Finding the pressure that gives Mg2CdGe3O6 (Cm) a specified lattice parameter c

The task is to find the pressure at which the lattice parameter c of Mg2CdGe3O6 (Cm) reaches 7.5364 Å, within 0.0400 Å. This is answered by calculations with PBEsol in GPAW 26.7.0. Only the settings 0, 3, 6 and 9 GPa are available for the runs.

The initial calculation at 3 GPa yields 7.7901 Å. The current value is too high. It is known that pressure usually shortens the lattice parameters, so the search continues with 9 GPa, which yields 7.4351 Å. The straight line through the two most recent results meets the target at roughly 7.3 GPa. At 6 GPa, the nearest setting available, the result is 7.5338 Å. The target is thus met within the tolerance, and the search concludes after three runs.